r2SCAN calculations in GPAW are used to identify, among 13 crystals that contain germanium, a crystal whose mean nearest-neighbour distance equals 2.590 Å within 0.040 Å. One candidate is calculated at a time.

The following table gives the mean atomic mass of each candidate, which is known in advance.

| candidate | structure | mean atomic mass (u) |
|---|---|---|
| RuGe | P6_3/mmc | 87 |
| Si4GeC3 | Amm2 | 28 |
| Si3Ge | P-4m2 | 39 |
| Ti3SiGe4 | P3m1 | 58 |
| LiInGe | half-Heusler | 65 |
| LuAuGe | P6_3mc | 148 |
| W4Si5Ge3 | Cm | 91 |
| Ta5Ge3 | I4/mcm | 140 |
| TiSi2GeO8 | Immm | 25 |
| GeSnTe2 | R3m | 112 |
| SnGeSiC | Pmm2 | 58 |
| Si2GeO6 | C222 | 25 |
| Pd3Pt2Ge2Sn3 | P3m1 | 121 |

Candidates are selected on the basis that, for crystals that contain germanium, earlier results mostly link a higher mean atomic mass with a larger mean nearest-neighbour distance. Calculation of the first candidate, Si4GeC3, gives 1.962 Å. The value falls short of the target, so a candidate with a higher mean atomic mass is chosen. For W4Si5Ge3 (91 u), 2.607 Å is obtained. With this value, the target of 2.590 Å is reached, and this crystal was taken as the answer after two runs.